**Screening crystals of three elements for a specified elastic constant C11**

The search covers 10 crystals of three elements, of which one with an elastic constant C11 of 116 GPa, to within 8 GPa, is required. Each candidate is calculated individually with PBEsol in VASP. The candidates, together with their mean nearest-neighbour distances from earlier calculations, are listed below.

```
candidate,structure,mean nearest-neighbour distance (Å)
Zn3CdO4,P-4m2,2.0041
LiTiO2,P4/mmm,1.9728
TaGaRu2,Heusler,2.6535
Zr2N2O,I4/mmm,2.0347
Li2MgGa,P6_3/mmc,2.6684
LiAlCu2,Heusler,2.5200
Cd4Te3Se,Pm-3m,2.9622
ZnCO3,R-3c,1.4558
GaIn3As4,P-4m2,2.5768
V2InN,P6_3/mmc,2.2164
```

In earlier results for crystals of three elements, the mean nearest-neighbour distance and the elastic constant C11 mostly move in opposite directions, those with a larger mean nearest-neighbour distance having a lower elastic constant C11. This serves as a guide to the choice.

GaIn3As4 is calculated first and gives 101 GPa. Since the value falls short of the target, the next candidate should have a smaller mean nearest-neighbour distance. The choice falls on LiAlCu2 (2.5200 Å), which gives 121 GPa. This crystal thus satisfies the criterion, and the search ends here.